# Tuning the lattice parameter c of TaCo6Mo (P4/mmm) by varying the pressure

The task is to find the pressure at which TaCo6Mo (P4/mmm) has a lattice parameter c of 3.5730 Å, within 0.0020 Å. For this, calculations are made with PET-OMat-S in UPET. Calculations can be run only at the following settings: 0, 2.5, 5, 7.5 and 10 GPa.

First, the calculation is run at 7.5 GPa, giving 3.5602 Å. A value that is too low has been obtained. As pressure usually shortens the lattice parameters, the next run is made at 2.5 GPa. This run yields 3.5842 Å.

From the last two runs, a straight line gives about 4.8 GPa for the target. The closest available setting, 5 GPa, is chosen, and 3.5718 Å is found. The result is close enough to the target, 3.5730 Å, and no further runs are needed. In total, three runs were made.